## Dependence of the volume per atom of SrPb3 (Cu3Au type) on biaxial strain in the (111) plane

The search determines the biaxial strain in the (111) plane at which the volume per atom of SrPb3 (Cu3Au type) reaches 30.9 Å³ to within 0.1 Å³, using PBEsol calculations in GPAW. Values exist only at 0, +1, +2 and +3 %, with no intermediate settings.

The search starts at 0 %, with 30.1 Å³. It is known that stretching a crystal usually gives it more volume. As the value obtained so far is too low, +1 % is chosen next and yields 30.5 Å³. A straight line through the last two runs reaches the target at about +2.0 %, and the nearest available setting, +2 %, gives 30.9 Å³. The target of 30.9 Å³ is thus met within the tolerance.